Among 12 crystals that contain zirconium, the aim is to find a crystal with an effective electron mass of 0.26 mₑ, within 0.04 mₑ. Each candidate is calculated in turn, using PBE in VASP.

The following table gives the band gap of the candidates, taken from calculations made earlier.

```
candidate,band gap (eV)
ZrHfGe2O8 (C2/m),1.40
Ba2ZrHfO6 (Fm-3m),3.30
ZrGe2O6 (Immm),0.56
ZrHf2SiO8 (P-4m2),1.71
La2ZrPbO6 (R-3),2.62
Ba4CaZr5O15 (Cmmm),3.14
CsLaZrHfO6 (Amm2),3.13
NaLaZr2O6 (I-42m),3.67
ZrHfGe2O8 (P-4m2),0.97
ZrTi3O8 (C222),2.23
Ba2SrZrSn2O9 (P3m1),2.48
ZrHfCd2O6 (R3),2.34
```

Among crystals that contain zirconium, earlier results show that those with a larger band gap mostly have a larger effective electron mass. This guides the choice of the next candidate.

Starting the search, Ba4CaZr5O15 is calculated first and gives 0.51 mₑ.

This is too high, so the next candidate should have a smaller band gap. The choice is La2ZrPbO6, whose band gap is 2.62 eV, and it gives 2.25 mₑ.

Against the rule of thumb, the result for La2ZrPbO6 lies further from the target than before, so the band gap does not account for everything. The search proceeds. With the last result too high, ZrGe2O6 is chosen next for its smaller band gap of 0.56 eV. Its calculation gives 0.23 mₑ.

With this value the crystal meets the requirement, and no further candidates need to be calculated.